Finding a crystal with a given work function among films that contain oxygen

We have 11 films that contain oxygen. We want one with a work function of 5.10 eV, give or take 0.10 eV. Each candidate is calculated separately with PBEsol in the unnamed code.

For each candidate, the mean nearest-neighbour distance has been calculated before. These values are collected below.

| candidate | crystal structure | film | mean nearest-neighbour distance (Å) |
|---|---|---|---|
| YWO4(010) | Cmmm | 10.3 Å | 1.9928 |
| SrNiO2(001) | Cmcm | 3.7 Å | 1.9642 |
| Ti8V4C3O3(110) | – | 7 Å, V at the surface | 2.0367 |
| Sr2HfRuO6(100) | I4/m | 8.4 Å | 2.0534 |
| Ti3SeO5(110) | – | 10 Å, Se at the surface | 1.9798 |
| TiNbO4(100) | Cmmm | 13.2 Å | 1.9063 |
| AuO(110) | P2_1/c | 14.0 Å | 2.0019 |
| CrIn2TeO8(010) | Cmmm | 6.9 Å | 1.9569 |
| Y2BiO2(101) | I4/mmm | 3.7 Å | 2.3292 |
| VO2(101) | rutile | 4.8 Å | 1.7678 |
| Ba2IrO4(100) | I4/mmm | 10.0 Å | 2.1768 |

Earlier work on films that contain oxygen gives us a hint. If the mean nearest-neighbour distance is larger, the work function is mostly smaller. We follow this hint when choosing.

First we calculate TiNbO4(100). The result is 4.80 eV.

The value lies below the target. The next candidate should have a smaller mean nearest-neighbour distance. VO2(101) has 1.7678 Å, and it gives 5.07 eV.

Here we have found the crystal we were looking for. No more candidates need checking.